**Finding the biaxial strain in the (0001) plane that gives Al2PN (P3m1) a target in-plane stress**

We want the in-plane stress of Al2PN (P3m1) to come to 4.693 GPa, give or take 0.500 GPa, and we look for the biaxial strain in the (0001) plane that does this. Each run is a PET-OMat-S calculation in UPET. Only -2.4, -1.2, +1.2 and +2.4 % can be chosen as settings for a run.

The starting run at -2.4 % comes out at -5.027 GPa.

So far the result is too low. We know that more stretching needs more tensile stress, and this tells us which side to move to. The next setting is -1.2 %, and it gives -2.265 GPa.

Right direction, not yet far enough. Going on to +2.4 % gives 4.511 GPa.

This is close enough to 4.693 GPa, so the search is complete after three runs.

For reference, all of these runs are collected here in the order they were carried out.

```
strain (%)  in-plane stress (GPa)
-2.4                       -5.027
-1.2                       -2.265
2.4                         4.511
```